# A search of crystals of space group I-42m by volume per atom

The question is which of 14 crystals of space group I-42m has a volume per atom of 26.5 Å³, within 0.6 Å³. I calculated the volume per atom for one candidate at a time, with LDA in CP2K.

The mean atomic mass is already known for each candidate. Here it is:

```
candidate,mean atomic mass (u)
Si5GeC2,30
Cu2HgSnTe4,120
Cu2HgGeTe4,114
Cd2GeSnAs4,89
GaAl3N4,26
AlCd2AgO4,53
Ga4GeSb2Te,90
Cu2HgSiTe4,108
SiGe5Sn2,79
ZnAg2SnS4,66
CdCu2SnSe4,84
Si7Ge,34
Si7Sn,39
Cu2HgPbTe4,131
```

Among crystals of space group I-42m, a higher mean atomic mass mostly goes with a larger volume per atom. That is what earlier results show. It guided my choice here. The first candidate is Si5GeC2. Its volume per atom comes out as 14.4 Å³. The result is below the target. I moved to a crystal with a higher mean atomic mass, Cu2HgSiTe4 with 108 u. It comes out at 27.0 Å³. That settles it, after two runs in total.